Which biaxial strain in the (0001) plane gives Co3Cu (P-6m2) the volume per atom I wanted

The question is at which biaxial strain in the (0001) plane the volume per atom of Co3Cu (P-6m2) reaches 11.197 Å³, within 0.020 Å³. I answered it with PET-OMat-S calculations in UPET 0.3.1. The only settings I can do runs at are -1.6, -0.8, 0, +0.8 and +1.6 %.

My first run was at 0 %, which gives 11.072 Å³. The current value is too low. I went to +0.8 % because stretching a crystal usually gives it more volume, and that run returned 11.194 Å³. This is close enough to 11.197 Å³, so no further runs were needed.